The question for this part of the work was which of 12 crystals that contain platinum reaches a bulk modulus of 105 GPa, within 1 GPa. We answered it with PBE+D3(BJ) calculations in VASP 6.6.1, one candidate after another. For each of the candidates, the formation energy is available from previous calculations, as shown below.

| candidate | formation energy (eV/atom) |
|---|---|
| Pt3Se4S2 (C2/m) | -0.400 |
| ZrPtSe4 (P2/m) | -0.758 |
| Pt4SeS7 (P3m1) | -0.450 |
| PtSeS (P-3m1) | -0.401 |
| PtAs2 (CdI2 type) | -0.195 |
| PtSnS4 (P2/m) | -0.511 |
| HfPtSe4 (P2/m) | -0.763 |
| PtS2 (CdI2 type) | -0.464 |
| PtS2 (P6_3mc) | -0.448 |
| TiPtSe2S2 (P2/m) | -0.755 |
| HfPtSe3S (P3m1) | -0.930 |
| PtSeS (P2_1/m) | -0.411 |

Within crystals that contain platinum, earlier results show the formation energy and the bulk modulus rising together for the most part, with a higher formation energy mostly meaning a higher bulk modulus, and this informed the order of the search.

1. A first calculation, for PtS2 (P6_3mc), yielded a bulk modulus of 57 GPa.
2. With the value below the target, we moved to PtAs2, whose formation energy of -0.195 eV/atom is higher, and found 106 GPa.

This is the crystal that was sought, so the search ended here after two runs.